Tuning the density of Zr4HfO10 (Immm) by pressure

The task is to find the pressure at which Zr4HfO10 (Immm) has a density of 7.430 g/cm³, within 0.020 g/cm³. The runs use r2SCAN in the unnamed code. The calculations can be done at 0, 3, 6 and 12 GPa and at no other setting.

A first calculation at 0 GPa yields 7.114 g/cm³. Because pressure raises the density and the current value is too low, the next setting to try is 6 GPa. This yields 7.273 g/cm³. Draw a straight line through the last two results. It meets the target at roughly 11.9 GPa. Next run: 12 GPa, giving 7.422 g/cm³. The target was 7.430 g/cm³. This result is within the tolerance, so the search ends.